At what strain along [110] under uniaxial stress does the uniaxial stress of ZrHfO4 (P-4m2) come to −6.498 GPa, within 0.600 GPa? Calculations with PBE in SIESTA 5.4.2 answer this. Results are available solely for -1.6, -0.8, +0.8 and +1.6 %.

Run one, at −0.8 %, gives −3.268 GPa. The value so far is too high. Since more stretching needs more tensile stress, the next run uses −1.6 %, which gives −6.547 GPa. As this lies within the tolerance, no further runs are needed. The search took two runs.